Determination of the biaxial strain in the (100) plane at which In2TeS (Fmmm) reaches a specified band gap

This entry records the search for the biaxial strain in the (100) plane at which the band gap of In2TeS (Fmmm) reaches 0.17 eV, within 0.01 eV. Each run is an r2SCAN calculation performed in VASP. Calculations are available only at the following settings: -1, 0, +1 and +2 %.

The search begins at +1 %, where the result is 0.24 eV. As the result exceeds the target and the direction of change is not yet known, a further run follows at +2 %, giving 0.27 eV. A linear estimate based on the last two results places the target near -1.3 %. The closest setting that can be used is -1 %, and it yields 0.17 eV. The deviation from the target is within the tolerance, and the search stops here.